Looking for a minimum direct gap of 0.88 eV within 0.02 eV among 10 sheets that contain tellurium, calculating one candidate at a time with rVV10 in Quantum ESPRESSO.

Earlier calculations give the mean nearest-neighbour distance for all candidates, collected in this table.

| candidate | form | mean nearest-neighbour distance (Å) |
|---|---|---|
| MoTeS | single layer | 2.56 |
| GeBi2Te3Se | single layer | 3.02 |
| GeSb2Te2Se2 | single layer | 2.91 |
| YSiTe3 | 3 layers | 2.64 |
| GeBi2Te4 | 2 layers | 3.09 |
| GeSb2Te4 | single layer | 3.02 |
| SnSb2Te4 | 2 layers | 3.10 |
| PbBi2Te4 | 2 layers | 3.18 |
| GeBi2Te2Se2 | single layer | 2.96 |
| SiPbTeC | single layer | 2.17 |

In earlier results for sheets that contain tellurium, those with a larger mean nearest-neighbour distance mostly showed a smaller minimum direct gap. So we lean on the mean nearest-neighbour distance when choosing. The first run is GeSb2Te4, giving 0.50 eV. Below target. Next is MoTeS, with a smaller mean nearest-neighbour distance (2.56 Å). Result: 1.33 eV. A straight line through the last two results puts the target at a mean nearest-neighbour distance of about 2.81 Å. Of those left, GeSb2Te2Se2 (2.91 Å) is closest, and it gives 0.49 eV. Going by a linear estimate, the target sits at a mean nearest-neighbour distance of about 2.75 Å. We ran YSiTe3 (2.64 Å), the closest left, and got 0.87 eV. This is the crystal we were looking for, found after four runs.